To find the biaxial strain in the (111) plane giving AlN (zinc blende) a band gap of 5.90 eV (tolerance 0.01 eV), a series of GLLB-SC calculations was run in GPAW 26.7.0. The input structures were relaxed with PBEsol prior to this work. Only the settings 0, +0.75, +1.5 and +2.25 % can be run.

The first run, at 0 %, gives 6.00 eV. Run 1 was made at an extreme setting. Its result exceeds the target, which leaves the settings on one side as the only candidates. +0.75 % follows and yields 5.90 eV. Result: +0.75 %, with 5.90 eV. The target of 5.90 eV is met after two runs.